# Tuning the minimum direct gap of Ga5As2P3 (C2) through the biaxial strain in the (010) plane

We want to find the biaxial strain in the (010) plane at which the minimum direct gap of Ga5As2P3 (C2) reaches 1.156 eV, within 0.007 eV. To answer this, we run LDA calculations in CP2K 2026.2. Before these calculations, the structures were relaxed with a different method, r2SCAN. We are restricted here to a fixed set of settings, namely -3, -2, -1 and 0 %.

We begin at 0 %, which gives 1.012 eV. Since the first run sat at an extreme setting and gave too low a value, only one direction is left to search. The next run used -1 %. It gave 1.062 eV.

Fitting a straight line to the last two points, we expect the target at roughly -2.9 %. The closest available choice, -3 %, yields 1.152 eV. This value is close enough to the target, so the search is finished.